**Finding the biaxial strain in the (001) plane for a target volume per atom in Cr3WO8 (Pm)**

We look for the biaxial strain in the (001) plane that brings the volume per atom of Cr3WO8 (Pm) to 11.065 Å³ (tolerance 0.010 Å³), calculating with PBE in the unnamed plane-wave code. Settings available for runs: -1.5, -1, -0.5 and 0 %. Intermediate values are not covered.

The search begins at −1 %, with a result of 11.137 Å³.

The value so far is too high. Since stretching a crystal usually gives it more volume, the next setting is −1.5 %, which gives 11.067 Å³.

With this result inside the tolerance, the search is complete.